## Reaching a chosen strain normal to the plane in Al4In4Sb3AsP4 (R3m) by adjusting the biaxial strain in the (0001) plane

This work finds, by r2SCAN calculations with the unnamed plane-wave code, the biaxial strain in the (0001) plane for which the strain normal to the plane of Al4In4Sb3AsP4 (R3m) equals -0.493 % to within 0.050 %. The accessible settings are limited to -1, -0.5, +0.5 and +1 %.

A first calculation at +0.5 % returns -0.265 %. At this stage the result is too high. It is known that a crystal that is stretched in a plane usually gets thinner across it. The search therefore moves to +1 %, which yields -0.524 %. This lies within the tolerance of the target, so the search ends after two runs. By interpolation, a value of exactly -0.493 % lies at about +0.940 %.